## Screening germanium-doped crystals for a wanted maximum gap near the Fermi level

This search covers 10 germanium-doped crystals and looks for a maximum gap near the Fermi level of 1.488 eV within 0.100 eV, using PBE as implemented in VASP 6.6.1 for one candidate after another.

Before starting, it helps to have the distance to the site's neighbours of each candidate at hand. These values come from earlier calculations:

| candidate | crystal structure | defect | mean distance to neighbours (Å) |
|---|---|---|---|
| Al2Ga2SiO8 | C2/m | Ge-doped, cell of 26 atoms | 1.9049 |
| LiP5 | Pna2_1 | Ge-doped, cell of 24 atoms | 2.4230 |
| Al7As4P3 | C2 | Ge-doped, cell of 28 atoms | 2.5157 |
| HfNiSi | I-4m2 | Ge-doped, −0.75% biaxial strain in the (001) plane, cell of 24 atoms | 2.5260 |
| AlN | wurtzite | Ge-doped, −1.5% biaxial strain in the (0001) plane, cell of 36 atoms | 2.0268 |
| SiO2 | P3_121 | Ge-doped, cell of 27 atoms | 1.7470 |
| BaCd2P2 | P-3m1 | Ge-doped, cell of 30 atoms | 2.7405 |
| Na3PSe4 | P-42_1c | Ge-doped, cell of 32 atoms | 2.3874 |
| Ga6AsN5 | P31m | Ge-doped, cell of 36 atoms | 1.9577 |
| BN | – | Ge-doped, sheet, cell of 32 atoms | 1.8259 |

Earlier results tell us that for germanium-doped crystals, the maximum gap near the Fermi level is mostly smaller when the distance to the site's neighbours is larger. That guides the choice here.

First up is Ge-doped LiP5, with a result of 0.243 eV. The result is below the target. We move to a smaller distance to the site's neighbours and pick Ge-doped AlN (2.0268 Å), which gives 3.223 eV. Above target, so we go to Ge-doped Na3PSe4, whose distance to the site's neighbours is larger at 2.3874 Å. Result: 1.185 eV. No crystal was found in this search. The rule we followed, read together with the values calculated so far, puts the distance to the site's neighbours of the wanted crystal between 2.0268 Å and 2.3874 Å. We have no untried candidate in that interval, so the search stops. Of everything computed, Ge-doped Na3PSe4 came nearest, with 1.185 eV.